At which strain along [0001] under uniaxial stress does the band gap of YScAlN3 (P3m1) come to 1.281 eV, to within 0.006 eV? Calculations with HSE06 in PySCF are used to answer this. Relaxation of the crystal structures had been carried out beforehand with PBEsol. Calculations are available only at the following settings: -2, -1, 0, +1 and +2 %.

The initial setting is 0 %, and the corresponding result is 1.252 eV.

The value is too low, and one run alone does not indicate how the setting should change. A second calculation at +2 % yields 1.305 eV.

Linear estimation from the two latest results suggests a setting of about +1.1 %. The nearest one available, +1 %, returns 1.280 eV.

With this result inside the tolerance, the search is complete after three runs.